The target is an electron affinity of 4.06 eV for GaTe (single layer), within 0.03 eV, and the setting to be found is the biaxial strain in its plane. All runs use PBE in GPAW. Only the settings 0, +0.8, +1.6 and +2.4 % can be used for the calculations.

A first run at 0 % gives 3.87 eV.

The starting setting sat at the edge of what is available, and the value it produced is too low. That leaves only settings on one side. Running +0.8 % next gives 3.90 eV.

The direction was right, but the step was not large enough. A run further on, at +2.4 %, gives 4.14 eV.

Drawing a straight line through the last two results gives about +1.87 % for the target. The closest setting that can be run is +1.6 %. It gives 4.00 eV.

The search ends without a setting inside the tolerance. Settings +1.6 % and +2.4 % are neighbours, and their results bracket 4.06 eV without either falling within range. Of the two, +1.6 % comes closest with 4.00 eV. Interpolating linearly between them puts the target at about +1.94 %.